### Targeting a prescribed density of Al2Ga3P5 (Cm) via the share of P replaced by As

Calculations with PET-OMAD-S (UPET) are used to find the share of P replaced by As that brings the density of Al2Ga3P5 (Cm) to 4.164 g/cm³, within 0.060 g/cm³. Calculations are available only at the following settings: 0, 40, 60, 80 and 100 %.

The search starts at 100 %, giving 4.643 g/cm³.

An extreme setting was tried first. Its result was too high, which leaves only the settings on one side of it. Of these, 60 % is run next and gives 4.204 g/cm³.

The target is met at 60 % with 4.204 g/cm³, after two runs in total.